# Searching crystals that contain germanium for a target minimum direct gap

The task is to find, among 13 crystals that contain germanium, one with a minimum direct gap of 2.3 eV within 0.2 eV. Candidates are calculated one after another using HSE06@PBE in GPAW 26.7.0. The geometries come from an earlier relaxation with r2SCAN. Each candidate is listed below together with its mean atomic mass, which is known in advance.

\begin{tabular}{lr}
\hline
candidate & mean atomic mass (u) \\
\hline
SiGeO4 (C2) & 27.5 \\
CsGeCl3 (cubic perovskite) & 62.4 \\
SiGe3 (P-4m2) & 61.5 \\
Zn2SiGeN4 (P2\_1) & 35.9 \\
SiGeSn2O8 (P2) & 38.8 \\
Hf4SiGeSn2O16 (P-4m2) & 54.5 \\
TaAlSiGeO8 (I-4m2) & 36.4 \\
Si7Ge (Amm2) & 33.7 \\
Si5Ge7 (R3) & 54.1 \\
Ge2SiN4 (P2\_1/m) & 32.8 \\
SiGe2Sn3N8 (Pm) & 45.8 \\
GePb2O6 (C222) & 64.8 \\
ZnCdGe2O6 (R3) & 41.9 \\
\hline
\end{tabular}

Earlier results for crystals that contain germanium show that those with a higher mean atomic mass mostly have a smaller minimum direct gap, and we use this to guide the choice.

We start with Si5Ge7. Its minimum direct gap is calculated to be 0.9 eV.

This is too low, so the next candidate should have a lower mean atomic mass: ZnCdGe2O6, with 41.9 u. It gives 3.8 eV.

The last two results, joined by a straight line, point to a mean atomic mass near 48.2 u. We therefore try SiGe2Sn3N8 (45.8 u), the nearest remaining candidate, and obtain 2.3 eV.

SiGe2Sn3N8 gives 2.3 eV, which meets the target of 2.3 eV. That completes the search after three runs.